Which biaxial strain in its plane gives Sb2Te3 (single layer) an electron affinity of 3.902 eV, within 0.050 eV? Runs with PBE+D3(BJ) in Quantum ESPRESSO settle it. The available settings are -3, -1.5, 0, +1.5 and +3 %, and no others can be run.

The first run, at 0 %, gives 4.129 eV. Too high. One point gives no direction, so the next run is at -1.5 %, with 3.871 eV. This is within the tolerance of the target, so the search ends. By interpolation, 3.902 eV itself corresponds to about -1.32 %.